What biaxial strain in the (010) plane gives AlInO3 (Cm) the minimum direct gap we want?

We want the biaxial strain in the (010) plane at which AlInO3 (Cm) has a minimum direct gap of 3.82 eV, to within 0.01 eV, and we find it with HSE06@PBE calculations in GPAW 26.7.0. The structures themselves were not relaxed in these calculations. That step had been done earlier with PBEsol. Runs are possible at -0.8, 0, +0.8 and +1.6 %, and at no other settings.

At +0.8 %, the first calculation comes out at 3.64 eV.

The value is below the target, and it is not yet clear which way the setting should change. At 0 % the result is 3.73 eV.

Drawing a straight line through the last two results puts the target near -0.80 %. We take -0.8 %, the closest setting on offer, and get 3.82 eV.

With this result inside the tolerance, the search is complete after three runs.